At which biaxial strain in the (10-10) plane does the in-plane stress of ZrB2 (P6/mmm) reach -6.6 GPa, within 0.6 GPa? We answer this with r2SCAN calculations in the unnamed plane-wave code. The available settings are -1, -0.5, +0.5 and +1 %. No other settings can be run.

At +1 %, the first run gives 5.8 GPa.

The value so far is too high. Since more stretching needs more tensile stress, the next setting is -0.5 %. It gives -3.1 GPa.

A linear estimate from the last two runs puts the target near -1.09 %. We run at -1 %, the closest setting, and get -6.3 GPa.

This value is within the tolerance of the target. The search took three runs in total.